**Search for a target minimum direct gap among crystals that contain cadmium**

Which of 10 crystals that contain cadmium has a minimum direct gap of 2.0 eV, within 0.1 eV? The minimum direct gap is calculated for one candidate at a time with MS2 in VASP. All structures are those obtained by prior relaxation with PBE. Known values of mean atomic mass for the candidates are as follows.

```
candidate    structure  mean atomic mass (u)
Cd2TeSe           P3m1                   108
CaCdF4          P4/mmm                    38
CaCd2As2         P-3m1                    83
MgZn5Cd2Se8       P3m1                    75
Cd5PbTe5Se        P3m1                   124
MgZn5Cd2S8        P3m1                    52
MgZnCd2Te4          Cm                   103
MgZn5Cd2Te8       P3m1                   100
Tl2CdSnTe4       I-42m                   144
CdSbS2Cl          Pnma                    67
```

Candidates are selected according to a trend among crystals that contain cadmium: earlier results show that a higher mean atomic mass mostly goes with a smaller minimum direct gap. The first calculation, of Tl2CdSnTe4, yields 0.7 eV. Too low, so the search turns to a lower mean atomic mass, choosing Cd2TeSe (108 u), which gives 0.5 eV. The result for Cd2TeSe moved away from the target, against the rule of thumb, so mean atomic mass is not the only factor. To raise the result, CdSbS2Cl, with a lower mean atomic mass of 67 u, is calculated next: 1.9 eV. This crystal meets the criterion, and the search concludes after three runs.